**Maximum zone-centre phonon frequency without LO shift screening across crystals of space group P-6m2**

Target: maximum zone-centre phonon frequency without LO shift equal to 451 cm⁻¹ within 9 cm⁻¹, among 11 crystals of space group P-6m2. Method rev-vdW-DF2, code CP2K, one candidate per run. The table lists the bulk modulus for each candidate, from previous calculations.

| candidate | bulk modulus (GPa) |
|---|---|
| Ba3Te2Se | 32.91 |
| WMoSe4 | 47.89 |
| SiSnC2 | 69.83 |
| HfTaSe4 | 43.29 |
| HfMoS4 | 56.09 |
| BaLiSb | 30.37 |
| TaNbS4 | 59.04 |
| TaMoS4 | 62.29 |
| TaMoSe2S2 | 54.17 |
| Al2SeS | 32.84 |
| ReSeS | 41.95 |

Earlier results for crystals of space group P-6m2 show that those with a higher bulk modulus mostly have a higher maximum zone-centre phonon frequency without LO shift. That guides the choice here.

Starting with TaMoSe2S2, the maximum zone-centre phonon frequency without LO shift comes out as 391 cm⁻¹.

Too low, so next a crystal with a higher bulk modulus: HfMoS4 (56.09 GPa), which gives 425 cm⁻¹.

Since the value is too low, a higher bulk modulus is needed. TaNbS4, with 59.04 GPa, gives 399 cm⁻¹.

For TaNbS4 the value moved away from the target. The tendency with bulk modulus does not hold here. Since the value is too low, a higher bulk modulus is needed. TaMoS4, with 62.29 GPa, gives 446 cm⁻¹.

That is close enough to 451 cm⁻¹ to be within the tolerance, so this crystal is the one sought.